The question is at which share of Ge replaced by Si the lattice parameter b of ZrGe2 (Cmcm) reaches 3.691 Å, within 0.002 Å. I answered it with calculations using PBEsol in GPAW 26.7.0. Settings other than 0, 25, 62.5, 75 and 100 % could not be run, so only those values are covered.

Starting at 0 %, the result is 3.762 Å.

With the first run at the end of the range already too high, the search could only move one way. Running 62.5 % gave 3.696 Å.

Continuing in the same direction to 75 % gives 3.684 Å.

Neither 62.5 % nor 75 % gets within tolerance, although 3.691 Å lies between their results and no setting sits between them. Best of the two is 62.5 % with 3.696 Å. Linear interpolation suggests the target corresponds to about 68 %.